Matching a wanted mean nearest-neighbour distance within crystals of four elements

The goal is a crystal with a mean nearest-neighbour distance of 2.70 Å. A deviation of up to 0.03 Å is accepted. There are 13 crystals of four elements to choose from. We calculate them one by one with SevenNet-l3i5 in SevenNet.

The mean atomic mass of each candidate is already known. The table lists it.

```
candidate,mean atomic mass (u)
KIn2AgSe4 (I-4),86.6
Ga5Sb2As2P (Imm2),77.3
CaTa2Bi2O9 (I4/mmm),68.9
AlIn2SbN4 (I-4),54.3
HfTa3C2N2 (P3m1),96.7
Zn3Pt3SnSb (Pmm2),127.7
ZnCd2Se2S (I-4m2),80.0
SrZrPd4Si4 (P4mm),71.7
Li4YVO6 (C2),22.0
AlIn2BN4 (I-4),40.4
LaGdCuO4 (I4mm),60.5
CrWMoN3 (R32),62.3
Ti2Cr2MoN5 (R3m),36.6
```

Earlier results for crystals of four elements show that those with a higher mean atomic mass mostly have a larger mean nearest-neighbour distance. This guides the choice of candidate.

The first candidate is AlIn2SbN4. Its mean nearest-neighbour distance comes out at 2.04 Å. This is too low. So a crystal with a higher mean atomic mass is next: Zn3Pt3SnSb, with a mean atomic mass of 127.7 u. It gives 2.70 Å. This is the crystal that was sought.